Determination of the pressure that gives SrCaRu2O6 (P4/mmm) the required density

At which pressure does SrCaRu2O6 (P4/mmm) attain a density of 6.234 g/cm³, within a tolerance of 0.020 g/cm³? Calculations with PBEsol in the unnamed code are used to answer this. The set of admissible settings is restricted to 0, 4, 8 and 12 GPa.

At 0 GPa, the starting point, the calculation returns 6.011 g/cm³. With the value too low, the relation that pressure raises the density determines the side on which to continue. The run at 8 GPa returns 6.244 g/cm³.

The deviation from 6.234 g/cm³ is within the tolerance. The search is therefore complete after two runs. By interpolation between the runs, exactly 6.234 g/cm³ corresponds to a setting of approximately 7.66 GPa.